Calculations with PBEsol in the unnamed code serve to locate the share of Si replaced by Ge at which Si3N4 (P6_3/m) reaches a density of 3.6 g/cm³, within 0.1 g/cm³. Only the settings 0, 16.7, 50, 83.3 and 100 % were available for the runs.

At 100 %, the first run yields 5.2 g/cm³. Starting at the edge of the range produced a result that was too high. The search therefore continues on the one remaining side with 50 %, for which the calculation gives 4.3 g/cm³. Drawing a straight line through the last two results puts the target at about 11 %. Of the available settings, 16.7 % is nearest, and it gives 3.6 g/cm³. That result lies close enough to 3.6 g/cm³, so no further run is needed.